Our question concerns B2PN (P-4m2): what biaxial strain in the (001) plane brings its mean nearest-neighbour distance to 1.7712 Å, give or take 0.0010 Å? To find out, we run GFN1-xTB calculations in tblite 0.8.0. The calculations in this exercise can only be run at the following settings: 0, +0.8, +1.6 and +2.4 %.

A first run at 0 % gives a value of 1.7477 Å. Since the value is too low and stretching a crystal usually moves its atoms apart, there is no need to test settings on the other side. The next run, at +0.8 %, produces 1.7556 Å. Fitting a straight line through the last two runs, we expect the target at about +2.38 %, so the next run is at +2.4 %, the nearest possible setting. It gives 1.7717 Å. This meets the target of 1.7712 Å within the tolerance, and the search is complete.